**Which biaxial strain in the (0001) plane gives MoSe2 (R3m) the wanted band gap**

At which biaxial strain in the (0001) plane does the band gap of MoSe2 (R3m) reach 0.829 eV, within 0.007 eV? We answer this with r2SCAN calculations in GPAW 26.7.0. The crystal structures come from a prior relaxation with PBE+D3(BJ). Our setup supports runs at -1, 0, +1 and +2 % only.

We start at 0 % and obtain 0.850 eV. The value lies above the target. A single run gives no direction, so we try +2 % next and obtain 0.757 eV. The target lies between the results at 0 % and +2 %, so the next run uses +1 %, between the two. It gives 0.816 eV. Both neighbouring settings, 0 % and +1 %, miss the tolerance, although their results lie on either side of the target of 0.829 eV. Of the two, +1 % is closer, with 0.816 eV. A linear estimate puts the target at about +0.6 %.